Among 13 crystals that contain calcium, one with a band gap of 2.51 eV within 0.30 eV is sought. GLLB-SC calculations in GPAW, one candidate at a time. Structures were relaxed beforehand with PBEsol.

Known mean atomic mass of each candidate:

```
candidate   structure  mean atomic mass (u)
CaC2             C2/c                  21.4
CaPbF4         P2_1/m                  53.9
Sr3CaF8         Pm-3m                  37.9
SrCaZnN2         Cmcm                  44.2
CaGa2As2       P2_1/c                  65.9
BaCa2Sb2        P-3m1                  92.2
CaZn2P2         P-3m1                  46.6
SrCaTi2O6        Cmcm                  31.9
SrCa2Ti3O9       Amm2                  30.4
Ca2NF           P-3m1                  28.3
SrCaO2          P-6m2                  39.9
Ca2ZnF6          Immm                  28.8
Sr2Ca2SiGe     Pmn2_1                  59.4
```

The search is guided by earlier results for crystals that contain calcium: where the mean atomic mass is higher, the band gap is mostly smaller.

1. Candidate 1 is Ca2NF, with a band gap of 4.21 eV.
2. The result is too high, which points to a higher mean atomic mass. The next candidate is therefore Sr3CaF8, with a mean atomic mass of 37.9 u, and it gives 12.83 eV.
3. The result for Sr3CaF8 runs against the rule of thumb, showing that more than mean atomic mass matters. The search continues. Since the result was above the target, I moved to a higher mean atomic mass and tried BaCa2Sb2 (92.2 u), which gave 2.37 eV.

Match found after three runs: this crystal meets 2.51 eV within tolerance.